### Si3Ge4Sn3 (Cm): the share of Si replaced by C required for a prescribed density

To determine at which share of Si replaced by C the density of Si3Ge4Sn3 (Cm) comes to 4.6 g/cm³ (within 0.1 g/cm³), we performed a series of PBE calculations with GPAW. Runs can be carried out only at 0, 33.3, 66.7 and 100 %, with no intermediate settings.

A first calculation at 100 % gives a value of 6.0 g/cm³.

With the first run placed at one end of the range of settings and its result too high, all remaining candidates lie on a single side. Among them, 33.3 % comes next, and it gives 5.0 g/cm³.

The linear estimate based on the last two runs is about 7 %, and the closest setting that can be used, 0 %, gives 4.6 g/cm³.

This agrees with the target of 4.6 g/cm³ within the tolerance, and the search therefore ends here.